**The volume per atom of CuSe (Cmcm) as a function of the strain along [001] under uniaxial stress**

We determine, through calculations with r2SCAN in GPAW, the strain along [001] under uniaxial stress at which the volume per atom of CuSe (Cmcm) equals 19.886 Å³ within 0.020 Å³. Because the runs could be performed only at 0, +0.75, +1.5 and +2.25 %, the search for the wanted value is restricted to these settings.

We begin at 0 %, which yields 19.773 Å³. The value so far was too low. Because stretching a crystal usually gives it more volume, the next run used +0.75 %, which gave 19.884 Å³. This lies within the tolerance, so the search ends here.